### Finding the share of Ge replaced by Si that gives LiFe3Co3Ge4 (R3m) the right Debye temperature

This search looks for the share of Ge replaced by Si that brings the Debye temperature of LiFe3Co3Ge4 (R3m) to 506 K, to within 4 K, using PET-OMat-S in UPET. Runs are available at 25, 50, 75 and 100 % and at no other settings.

Starting at 25 %, the calculation returns 459 K. The search began at the edge of the range, where the result turned out too low. That narrowed the options to settings on one side only, and the following run, with 50 %, gives 479 K.

On a linear estimate, the target lies at about 84 %. The nearest setting that can be used is 75 %, and it gives 508 K. With that, the target of 506 K is met within the tolerance, and three runs turned out to be enough.